### Finding the strain along [001] under uniaxial stress that gives W2MoSi6 (C222) a chosen mean nearest-neighbour distance

At what strain along [001] under uniaxial stress does the mean nearest-neighbour distance of W2MoSi6 (C222) reach 2.590 Å, within 0.002 Å? We answer this with calculations using PBE in VASP. Only the following settings are available for runs: -1, -0.5, 0, +0.5 and +1 %.

We begin at 0 % and obtain 2.572 Å. At this stage the value is too low. Physics helps with the next step: stretching a crystal usually moves its atoms apart. We therefore choose +1 %, which gives 2.590 Å. Since this is within the tolerance, the search is finished after two runs.